We searched for the strain along [1-100] under uniaxial stress that brought the band gap of ZnSnO3 (R3c) to 3.074 eV, within 0.010 eV, using HSE06 calculations performed with VASP. The geometries used here were taken from earlier relaxations with r2SCAN. The grid of settings comprised 0, +1.5, +3 and +4.5 % only.

The initial setting was 0 %, giving 3.136 eV.

The starting run was made at the end of the available range, and its value was too high. Only settings on one side were left, and +1.5 % was tried next. It gave 3.068 eV.

The result met the target of 3.074 eV within the tolerance, so no further runs were made.